### Finding a target Young's modulus among crystals that contain titanium

One candidate at a time, the Young's modulus of 12 crystals that contain titanium is calculated with PET-OMat-S in UPET until one comes to 137.80 GPa, within 10.00 GPa. From earlier calculations, the formation energy values are as follows.

```
candidate    structure  formation energy (eV/atom)
TiTaNbN3         P-62m                       −1.29
TiAlAg        P6_3/mmc                       −0.18
TiNbC             P3m1                       −0.57
HfTiC             Cmmm                       −0.66
TiTaSi3Ge           C2                       −0.45
TiCo8W3           P3m1                       −0.06
TiNbCoSi2        I-4m2                       −0.38
Ti2NbSiC2        P-6m2                       −0.78
Ti2AlAg         I4/mmm                       −0.17
Ti6AlBSb           P-6                       −0.44
Hf2Ti5IrSi8         Pm                       −0.69
Ti7C2N5           C2/m                       −1.55
```

Earlier results for crystals that contain titanium show that those with a higher formation energy mostly have a lower Young's modulus. This guides the choice.

1. Starting with TiTaSi3Ge gives a Young's modulus of 261.38 GPa.
2. To bring the value down, Ti2AlAg is taken next, with a higher formation energy of −0.17 eV/atom. It gives 99.42 GPa.
3. A straight line through the last two results puts the target at a formation energy of about −0.24 eV/atom. Of the remaining candidates, TiAlAg comes nearest, with −0.18 eV/atom. It gives 139.30 GPa.

It matches the target of 137.80 GPa. Search complete after three runs.